Searching crystals that contain bismuth for a chosen formation energy

Which of 13 crystals that contain bismuth had a formation energy of −2.1295 eV/atom, within 0.0700 eV/atom? The formation energy was calculated for one candidate at a time with r2SCAN in the unnamed code. Previous calculations supplied the starting point, namely the volume per atom of each candidate, listed here.

```
candidate           volume per atom (Å³)
NbBiO4 (P-4m2)                      12.5
KBiS2 (R-3m)                        27.3
Ca4BiPO (I4mm)                      24.4
LaBiTeO2 (I4mm)                     21.3
Bi4PIO4 (C2/m)                      20.1
TaNbBi2O8 (P2)                      13.3
SrTiBi2O6 (P4/mmm)                  15.8
Li4Mg3Bi (Im-3m)                    20.3
K2ZnCdBi2 (P-6m2)                   35.6
YBiTeO2 (I4mm)                      19.7
KTaBi2O6 (P4mm)                     15.6
Ca4BiAsO (I4mm)                     24.8
Ca4BiSbO (I4mm)                     26.1
```

Earlier results for crystals that contain bismuth showed that those with a larger volume per atom mostly had a higher formation energy, and this guided the choice.

The search began with Ca4BiSbO, which gave −1.7956 eV/atom. Too high, and the search moved to a smaller volume per atom, choosing LaBiTeO2 (21.3 Å³), which gave −2.1131 eV/atom. This was the crystal in question, since its value lay within the tolerance of the target.